# Screening crystals of space group R3m that contain selenium by Debye temperature

This report follows a search among 11 crystals of space group R3m that contain selenium. The target is a Debye temperature of 199 K within 5 K, and we calculate each candidate with PET-OMAD-S in UPET.

We already know the mean atomic mass of all candidates, as the following table shows.

| candidate | mean atomic mass (u) |
|---|---|
| Cd4Te2SeS | 102 |
| GeSnSeS | 76 |
| Zn3Cd2SeS4 | 63 |
| ZnCdTeSe | 96 |
| Cd2SeS | 84 |
| MgHgTeSe | 108 |
| Sn4Se3S5 | 73 |
| Ge4PbTe2Se3 | 99 |
| ZnCdSe2 | 84 |
| Cd2Hg2Te3Se | 136 |
| Mg3Cd2Se2S3 | 55 |

The search relies on earlier results for crystals of space group R3m that contain selenium, in which a higher mean atomic mass mostly comes with a lower Debye temperature. We start with Cd2Hg2Te3Se, which gives 141 K. To bring the value up, we take Cd4Te2SeS, a crystal with a lower mean atomic mass of 102 u. The result is 176 K. The last value lies below the target, so the next candidate needs a lower mean atomic mass. We choose ZnCdTeSe (96 u), which gives 196 K. This crystal is the one the search looks for, so it ends here.